**Search over strain along [010] under uniaxial stress for a given uniaxial stress of NiSi (Pnma)**

At which strain along [010] under uniaxial stress does the uniaxial stress of NiSi (Pnma) come to 0.12 GPa, within 0.02 GPa? Calculations with SevenNet-0 in SevenNet are used to answer this. Results can be obtained for -1, -0.5, +0.5 and +1 %, and for no setting in between or beyond.

A first run at +1 % yields 0.26 GPa. So far the result is too high. It is known that more stretching needs more tensile stress. This points to -0.5 % as the next setting, and it gives -0.10 GPa. The last two runs define a straight line that meets the target at about +0.42 %. Running at the nearest available setting, +0.5 %, gives 0.13 GPa. With this result the target of 0.12 GPa is met within the tolerance, after three runs in total.